I sought the strain along [111] under uniaxial stress at which the transverse strain of Si7Ge (P-43m) comes to -0.224 % with a tolerance of 0.030 %, running PBE calculations in GPAW 26.7.0 at several settings. Calculations are available only at the following settings: -2, -1, +1 and +2 %.

The first run, at +2 %, gives -0.322 %. The value so far is too low. Since a crystal that is stretched in one direction usually shrinks across it, I move to -1 %, which gives 0.175 %. On a linear estimate from the last two runs, the target lies at about +1.4 %. The next run was therefore at +1 %, which is as close as the settings allow, and it gives -0.166 %. Since the results for +1 % and +2 % enclose the target of -0.224 % and no setting lies between these two, the search cannot go further, although neither result is within the tolerance. A linear estimate puts the target at about +1.4 %. The best available setting is +1 %, with -0.166 %.